At which pressure does the change in volume per atom of Al2O3 (R-3c) come to -4.4 %, within 0.2 %? We settle this by calculations with PBEsol in VASP. Calculations are available only at the following settings: 3, 6, 9 and 12 GPa.

We begin at 9 GPa and obtain -3.4 %. The value is above the target, but a single run does not show the direction, so we try 3 GPa next and obtain -1.2 %.

A straight line through the last two runs reaches the target at about 11.7 GPa. The nearest available setting is 12 GPa, which gives -4.4 %. That is close enough to the target of -4.4 %, and the search stops.